The question was at which pressure the volume per atom of Ba2ZrTiO6 (Fm-3m) comes to 13.769 Å³, within 0.040 Å³. I answered it by calculations with PBE in CP2K 2026.2. The calculations can only be carried out at 0, 2.5, 5, 7.5 and 10 GPa, so the answer is limited to these settings.

I began at 0 GPa, which gave 14.198 Å³. With the result too high, I relied on the fact that pressure lowers the volume per atom. That points towards 2.5 GPa, which gave 13.979 Å³. The last two runs, joined by a straight line, suggest about 4.9 GPa. At 5 GPa, the nearest setting available, the result was 13.776 Å³. With this result the target is met within the tolerance, after three runs.